# Strain along [0001] under uniaxial stress as a control on the density of states near the Fermi level of NiPt (WC type)

This section traces a search for the strain along [0001] under uniaxial stress at which the density of states near the Fermi level of NiPt (WC type) equals 1.780 states/eV per atom, within 0.003 states/eV per atom, based on PBEsol calculations performed in Quantum ESPRESSO. No settings other than 0, +1.2, +2.4 and +3.6 % were considered in the runs.

We begin at 0 %, where the calculation yields 1.704 states/eV per atom.

A value that is too low at the very end of the range leaves only one direction open. The search accordingly moves to +1.2 %, where the result is 1.746 states/eV per atom.

Fitting a straight line to the last two results gives an estimate of about +2.2 %. The nearest available choice is +2.4 %, where the calculation returns 1.774 states/eV per atom.

The last step went in the right direction but not far enough, so the next run goes further, to +3.6 %. It gives 1.789 states/eV per atom.

The search ends without a suitable setting. The target, 1.780 states/eV per atom, falls between the results for +2.4 % and +3.6 %, two adjacent settings, and neither lies within the tolerance. The nearer result is that of +2.4 %, at 1.774 states/eV per atom. Interpolating linearly between them suggests the target would be reached near +2.9 %.